### Which of the crystals with the cubic perovskite structure has the wanted transverse speed of sound

We want a crystal with a transverse speed of sound of 1.602 km/s, to within 0.020 km/s, from a list of 14 crystals with the cubic perovskite structure. The calculations, with r2SCAN in GPAW 26.7.0, go one candidate at a time. Previous calculations have established the mean nearest-neighbour distance of every candidate. These values are collected in the following table.

```
candidate  mean nearest-neighbour distance (Å)
CsSnCl3                                 3.0138
CsPbBr3                                 3.2165
CsSnBr3                                 3.1618
CsGeBr3                                 3.0059
KPbCl3                                  3.0526
CsPbCl3                                 3.0699
CsSnI3                                  3.3804
CsCdBr3                                 3.0006
CsHgCl3                                 2.8874
CsGeCl3                                 2.8431
RbPbI3                                  3.4295
CsPbI3                                  3.4369
CsCdI3                                  3.2380
CsGeI3                                  3.2106
```

Previous results for crystals with the cubic perovskite structure point to a pattern. Those with a larger mean nearest-neighbour distance tend to have a lower transverse speed of sound, and this pattern steers the search.

The first candidate is CsPbBr3, whose transverse speed of sound comes out at 1.420 km/s. Since the value falls short, the search moves to CsPbCl3, whose mean nearest-neighbour distance of 3.0699 Å is smaller. It gives 1.614 km/s. The target of 1.602 km/s has now been reached closely enough, and this crystal ends the search after two runs.